The task was to find the biaxial strain in the (110) plane that brought the minimum optical phonon frequency of ScTaSi2O8 (I-4m2) to 142.6 cm⁻¹, within 0.7 cm⁻¹. Each run was a PBEsol calculation done in VASP. We restricted ourselves to -0.75, 0, +0.75 and +1.5 %, because no calculations could be carried out at any other setting.

We began with a run at −0.75 %, which gave 128.2 cm⁻¹. We had started at one end of the range, and the result there was already too low. Because no setting lay further out on that side, the search could only continue in the other direction. The next run used +0.75 % and returned 137.7 cm⁻¹. A straight line through the last two runs reached the target at about +1.52 %. The nearest setting available was +1.5 %, which gave 142.2 cm⁻¹. That was close enough, and the search ended here.